### Adjusting biaxial strain in the (111) plane to reach a set mean nearest-neighbour distance for SrZrO3 (cubic perovskite)

Question: at which biaxial strain in the (111) plane does the mean nearest-neighbour distance of SrZrO3 (cubic perovskite) reach 2.2429 Å, within 0.0008 Å? Answered by calculations with PBEsol in VASP. The calculations can be done at 0, +1, +2 and +3 % and at no other settings.

The first calculation, at 0 %, yields 2.2374 Å.

The value is too low. Stretching a crystal usually moves its atoms apart, so the search moves to +1 %, which gives 2.2424 Å. The target was 2.2429 Å, and this result is within tolerance. Done.